The question was at which share of Cl replaced by I the maximum atomic spin moment of CrCl3 (single layer) reached 2.70 μB, within 0.01 μB. I answered it with calculations using WC in Quantum ESPRESSO. I used structures that had been relaxed beforehand with PBE. Only the settings 0, 16.7, 66.7, 83.3 and 100 % were available for runs, so I could not check anything in between.

Starting at 83.3 %, I got 2.80 μB. This was too high. With only one result I could not tell which way to move, so the second run was at 66.7 %, giving 2.78 μB. Drawing a straight line through the last two results put the target at roughly 0 %, so I ran the closest available setting, 0 %. It gave 2.67 μB. A straight line through the last two runs reached the target at about 18 %. The nearest available setting was 16.7 %, which gave 2.70 μB. That matched the target of 2.70 μB within the tolerance, so I stopped.